Finding a crystal with a given shear modulus among crystals of space group Imm2

In this exercise, we search 13 crystals of space group Imm2 for one with a shear modulus of 129.3 GPa, to within 4.0 GPa. Each candidate is calculated separately with MACE-MPA-0 in MACE.

From earlier calculations we already know the volume per atom of every candidate. Here they are:

| candidate | volume per atom (Å³) |
|---|---|
| MgCd3HgTe5 | 36.47 |
| YHfFe2Co2 | 14.89 |
| Al5As4P | 22.80 |
| Zn2Hg3Te5 | 33.95 |
| Na2In2SeO3 | 17.20 |
| NiPtMo | 14.02 |
| AlCuAg | 14.72 |
| Al4GaP5 | 20.74 |
| Al2CoPt2 | 14.05 |
| ScTa2VO8 | 11.89 |
| Zn4CuO5 | 12.36 |
| Al3Co | 13.77 |
| HfTi3NbN5 | 10.34 |

We pick candidates with one trend in mind. In earlier results for crystals of space group Imm2, a larger volume per atom mostly came with a lower shear modulus. The first candidate is AlCuAg, and its shear modulus comes out as 22.5 GPa. The result is below the target. We therefore pick a crystal with a smaller volume per atom, HfTi3NbN5 (10.34 Å³), and get 127.6 GPa. This is within the tolerance, so this crystal is the one we were looking for.